## Determination of the strain along [110] under uniaxial stress at which SiO2 (rutile) attains a specified density

This record addresses the following question: at which strain along [110] under uniaxial stress does the density of SiO2 (rutile) reach 4.109 g/cm³, within 0.008 g/cm³? The answer is determined by calculations with MACE-MPA-0 in MACE. Results exist for the settings -1.2, 0, +1.2 and +2.4 % only. Intermediate settings were not computed.

The run at 0 %, the first of the series, gives 4.095 g/cm³. As stretching a crystal usually lowers its density, and the value obtained so far was too low, the search continued with -1.2 %. The result was 4.133 g/cm³. Between the adjacent settings -1.2 % and 0 % the result passes 4.109 g/cm³, but neither setting gives a value within the tolerance. The best available is 0 %, which gives 4.095 g/cm³. Interpolating linearly between the two suggests that the target would be reached near -0.4 %.